Out of 12 crystals that contain nitrogen, one is sought whose longitudinal speed of sound equals 8.3 km/s within 0.1 km/s. The longitudinal speed of sound is computed candidate by candidate with PET-OMat-S in UPET. The candidates and their known mean atomic masses are listed below.

```
candidate    structure  mean atomic mass (u)
Al3Ga3In2N8         Pm                  39.5
Hf3V2CN4           R3m                  70.5
Ti4CrN3       P6_3/mmc                  35.7
ScBiN2            C2/m                  70.5
ZrCr3N4           Cmmm                  37.9
Sc7AlN8           P2/m                  28.4
HfTa2NbN4         Pmm2                  86.2
TiTa5C3N3         Imm2                  85.9
AlInB6N8            Cm                  19.9
ZrHfTiN3          I4mm                  59.9
TaNb5CN2            Cm                  76.2
YGa9In2N12          P1                  46.4
```

In crystals that contain nitrogen, the longitudinal speed of sound and the mean atomic mass have mostly varied in opposite directions in earlier results. The search relies on this tendency when choosing candidates. For the first candidate, ZrCr3N4, the longitudinal speed of sound is 7.8 km/s. The target lies above this value. The next crystal should have a lower mean atomic mass, and Sc7AlN8, at 28.4 u, is chosen. Its result is 9.6 km/s. A linear estimate from the last two results places the target near a mean atomic mass of 35.3 u. The closest remaining candidate is Ti4CrN3, at 35.7 u. Its result is 8.0 km/s. The search ends without a match. The results so far and the rule that guided the search put the mean atomic mass of the wanted crystal between 28.4 u and 35.7 u. None of the untried candidates falls in that range. The closest result was that of Ti4CrN3, at 8.0 km/s.